Density of TaN (WC type) as a function of biaxial strain in the (0001) plane

Calculations with LAK in VASP 6.6.1 are used to find a suitable biaxial strain in the (0001) plane for TaN (WC type). The target is a density of 15.129 g/cm³. The tolerance is 0.040 g/cm³. The available settings are limited to -3, -2, -1 and 0 %.

The starting setting is −1 %. The calculated value there is 14.871 g/cm³.

The value so far is too low. Since stretching a crystal usually lowers its density, the next setting is taken from the side this points to. That setting is −3 %. It gives 15.382 g/cm³.

A straight line through the last two runs reaches the target at about −2.0 %. The nearest available setting is −2 %. The run at −2 % gives 15.124 g/cm³.

The target of 15.129 g/cm³ is reached within the tolerance. The search stops after three runs.

The table that follows gives all runs in the sequence in which they were carried out.

| strain (%) | density (g/cm³) |
|---|---|
| −1 | 14.871 |
| −3 | 15.382 |
| −2 | 15.124 |